## Finding the strain along [111] under uniaxial stress at which TiN (rock salt) reaches a target mean nearest-neighbour distance

Finding the strain along [111] under uniaxial stress at which the mean nearest-neighbour distance of TiN (rock salt) is 2.1008 Å, within 0.0004 Å, took several PBEsol calculations in VASP, which I describe below. Bear in mind that the calculations can be set up at -0.8, 0, +0.8 and +1.6 % and at no other settings.

The first setting was 0 %, with a result of 2.1031 Å.

The value so far was too high, and since stretching a crystal usually moves its atoms apart, the next setting had to lie on the side that corrects this. I chose −0.8 %, which gave 2.1005 Å.

Since this lies within the tolerance, the search was complete after two runs.